Using RPBE in VASP, we calculate the minimum direct gap of 11 crystals that contain silicon one by one until one reaches 4.69 eV, within 0.20 eV. Before these calculations, the structures had been relaxed with another method, PBEsol.

Before the search begins, the mean atomic mass is already available for every candidate, as shown below.

\begin{tabular}{lr}
\hline
candidate & mean atomic mass (u) \\
\hline
Al4SiO8 (C2/m) & 20 \\
Sc2GaInSiO8 (Cm) & 33 \\
ZrSiO4 (I-4m2) & 31 \\
WSiO4 (I4\_1md) & 46 \\
MgSiN2 (I-42d) & 20 \\
SiO2 (P6\_222) & 20 \\
SiCO4 (P2) & 17 \\
RuSi (P2\_13) & 65 \\
TiSiN2O (Cc) & 24 \\
HfSi3C4 (P3m1) & 39 \\
Si3N4 (P6\_3/m) & 20 \\
\hline
\end{tabular}

For crystals that contain silicon, previous results suggest a simple guide: where the mean atomic mass is higher, the minimum direct gap is mostly smaller. The candidates are picked with this in mind.

For WSiO4, the first candidate, the calculated minimum direct gap is 0.39 eV. The value is too low. A lower mean atomic mass should help, so SiCO4 (17 u) is next. Its result is 6.76 eV. A linear estimate through the last two results gives a mean atomic mass of about 26 u. Next is TiSiN2O, with 24 u, the closest among the remaining candidates. The result is 2.57 eV. Since the result lies below the target, we turn to a crystal with a lower mean atomic mass. This is Al4SiO8, at 20 u, and it gives 4.73 eV. The search ends with this crystal, after four runs.